The question is which of 10 crystals that contain tin has a density of 8.56 g/cm³, within 0.10 g/cm³. The density is calculated for one candidate at a time with SevenNet-0+D3(BJ) in SevenNet 0.13.0. The mean atomic mass is already known for each candidate and is listed in the following table.

```
candidate,structure,mean atomic mass (u)
Be2SiSnN4,I-42m,28
SnSiO4,I4_1/a,35
Mg2Sn3O5,R3m,48
In4SiSnO10,Amm2,48
MgSnN2,R3m,43
SnO2,rutile,50
MgSnO2,Imma,44
PtSn2SeS5,Cm,75
TiSnPb2O6,P4/mmm,68
ZrHf2SnO8,I-42m,58
```

For crystals that contain tin, the density is mostly higher where the mean atomic mass is higher, according to earlier results. This relation informs the selection.

Beginning with ZrHf2SnO8, the calculation yields a density of 8.43 g/cm³.

To bring the result up, a candidate with a higher mean atomic mass is needed. The next calculation is for TiSnPb2O6, with a mean atomic mass of 68 u, and gives 8.60 g/cm³.

This satisfies the tolerance, so the crystal is the one sought. The search required two runs in total.